The aim is to find, among 9 crystals of space group P3m1, one whose net spin moment per atom equals 0.136 μB within 0.005 μB. Candidates are calculated one at a time with PBE, using CP2K 2026.2. The crystal structures had been relaxed with PBE+D3(BJ) before these calculations.

The density of states near the Fermi level of each candidate is known from earlier calculations and is listed below.

| candidate | DOS within 0.2 eV of the Fermi level (states/eV per atom) |
|---|---|
| ZrVSe2S2 | 0.4 |
| TiPt2Te5Se | 0.4 |
| Zr2VTe3Se3 | 0.5 |
| NbReSe2S2 | 0.7 |
| TaReTeSe3 | 0.9 |
| TaReSe2S2 | 0.8 |
| ReWSe2S2 | 0.5 |
| VReSe2S2 | 0.8 |
| ReMoSe3S | 0.6 |

Earlier results for crystals of space group P3m1 show that those with a higher density of states near the Fermi level mostly have a smaller net spin moment per atom. This guides the choice of candidates.

As the first candidate, VReSe2S2 has a net spin moment per atom of 0.000 μB. This is below the target, so a crystal with a lower density of states near the Fermi level is next: ZrVSe2S2, with 0.4 states/eV per atom. It gives 0.176 μB. This is above the target, so a crystal with a higher density of states near the Fermi level is next: Zr2VTe3Se3, with 0.5 states/eV per atom. It gives 0.134 μB. The search is thus complete after three runs, with this crystal as the result.